A maximum zone-centre phonon frequency without LO shift of 840 cm⁻¹, to within 20 cm⁻¹, is the aim of a search among 9 crystals that contain carbon. Candidates are calculated one at a time with SevenNet-0 in SevenNet 0.13.0.

For every candidate, the mean atomic mass is already available, as listed below.

| candidate | mean atomic mass (u) |
|---|---|
| HfSi2C3 (P3m1) | 45 |
| SnCO4 (P2) | 32 |
| Hf3VC4 (Pm-3m) | 79 |
| SnC3O8 (C2) | 24 |
| Ta3Al3C5 (P6_3/mmc) | 62 |
| Si7C3 (Imm2) | 23 |
| Ta5C6 (P6_3/mcm) | 89 |
| Zr2Cr2SiC3 (P3m1) | 44 |
| ScHfC2 (R-3m) | 62 |

For crystals that contain carbon, a higher mean atomic mass has mostly been found together with a lower maximum zone-centre phonon frequency without LO shift. The next candidate is chosen on this basis.

The first candidate is Hf3VC4, for which a maximum zone-centre phonon frequency without LO shift of 654 cm⁻¹ is obtained. As the value is too low, ScHfC2 is calculated next, its mean atomic mass being lower at 62 u. The result is 749 cm⁻¹. From a linear estimate through the last two results, the target corresponds to a mean atomic mass of about 46 u. The closest remaining candidate is HfSi2C3, with 45 u, which yields 835 cm⁻¹. This crystal is therefore the one sought, and the search is ended.